### Finding the thickness of a film with (001) faces at which WMo (Imma) reaches a chosen mean nearest-neighbour distance

Our question concerns WMo (Imma): what thickness of a film with (001) faces brings its mean nearest-neighbour distance to 2.679 Å, give or take 0.006 Å? To find out, we run PBEsol calculations in GPAW 26.7.0. Only 4.4, 8.9, 13.3 and 17.8 Å are available as settings for the runs, and any answer must be chosen from among them.

The first calculation, at 4.4 Å, yields 2.561 Å. Run one took an extreme setting and fell short. Settings on one side are all that is left. Trying 8.9 Å gives 2.653 Å.

That moved us towards the target without reaching it, so the next run is further on, at 13.3 Å. It gives 2.668 Å. We are closer now, but not yet there, so we continue in the same direction to 17.8 Å and obtain 2.683 Å. That is close enough to the target of 2.679 Å, and the search stops after four runs.